The task is to find which of 12 sheets that contain sulfur has an electron affinity of 5.27 eV, within 0.09 eV. The electron affinity is calculated for one candidate at a time, with PW91 in GPAW 26.7.0. All structures had first been relaxed with PBEsol.

The table below shows the band gap for each candidate. These values come from earlier calculations.

```
candidate   band gap (eV)
ZrSeS               0.353
Hf4TeSe3S4          0.374
GaS                 2.560
InS                 1.931
BiSb3S6             0.731
WMoS4               1.806
Zr2Se3S             0.867
TaReSe2S2           1.264
Ti2Se3S             0.400
GeSnBi4S8           0.610
PbSO4               3.750
SnSO4               4.410
```

Earlier results cover sheets that contain sulfur. In them, a smaller electron affinity usually accompanies a larger band gap. That trend guides which candidate comes next.

The first candidate is ZrSeS. Its electron affinity comes out at 5.39 eV. That is too high. The next candidate has a larger band gap. It is GeSnBi4S8, with a band gap of 0.610 eV. It gives 5.26 eV. It matches the target of 5.27 eV. The search stops after two runs.